### Finding the biaxial strain in the (0001) plane that gives Al2SbP (R3m) a chosen mean nearest-neighbour distance

The question is which biaxial strain in the (0001) plane brings the mean nearest-neighbour distance of Al2SbP (R3m) to 2.4435 Å, within 0.0010 Å. Calculations with PBEsol in VASP 6.6.1 answer it. The set of possible settings is limited to -1.6, -0.8, 0, +0.8 and +1.6 %.

Starting at 0 % yields 2.4495 Å. The value so far is too high. It is known that stretching a crystal usually moves its atoms apart. This points to -1.6 %. The run there gave 2.4367 Å. A straight line through the last two runs reaches the target near -0.75 %. The nearest available setting is -0.8 %. It gives 2.4432 Å. This meets the target of 2.4435 Å within the tolerance. The search stops after three runs.